At which strain along [001] under uniaxial stress does Ba2TiSnO6 (P4/mmm) reach a mean nearest-neighbour distance of 2.1798 Å, within 0.0008 Å? Runs with PBE in VASP 6.6.1 answer this. The grid of settings is fixed at -2.4, -1.2, 0, +1.2 and +2.4 %, so every run has to use one of these.

The first calculation, at 0 %, returns 2.1909 Å. Current result: too high. Because stretching a crystal usually moves its atoms apart, -1.2 % is the setting to try next. The run gives 2.1858 Å.

Straight-line estimate: -2.6 %. Next run at -2.4 %, the nearest available, returns 2.1793 Å. Done: 2.1793 Å at -2.4 %. Three runs in all.